The target is a shear modulus of 17 GPa for NaF (rock salt), to within 1 GPa. Runs with vdW-DF-cx in SIESTA 5.4.2 at different values of the share of F replaced by Br are used to locate it. Only the settings 0, 25, 50, 75 and 100 % were available for the runs.

The initial setting is 75 %, and it gives 14 GPa. This is too low, and a single run does not show which way to go. A second run at 25 % gives 20 GPa. A straight line through the last two runs reaches the target at about 50 %. The nearest available setting is 50 %, which gives 17 GPa. This is within the tolerance, and the search ends with three runs in total.